We want the biaxial strain in its plane that brings the mean nearest-neighbour distance of Hf2TiSnS8 (single layer) to 2.4981 Å. A deviation of up to 0.0010 Å is accepted. The runs use PBEsol, in GPAW 26.7.0. Bear in mind that the runs are limited to 0, +0.8, +1.6 and +3.2 %.

We start at 0 %. The result is 2.4754 Å. The result so far is too low. Physics gives a guide here: stretching a crystal usually moves its atoms apart. Following it, we choose +0.8 % and obtain 2.4813 Å. From the last two runs, a linear estimate gives roughly +3.08 %. The closest setting we can use is +3.2 %. There the value is 2.4985 Å. The result falls within the tolerance. No further runs are needed.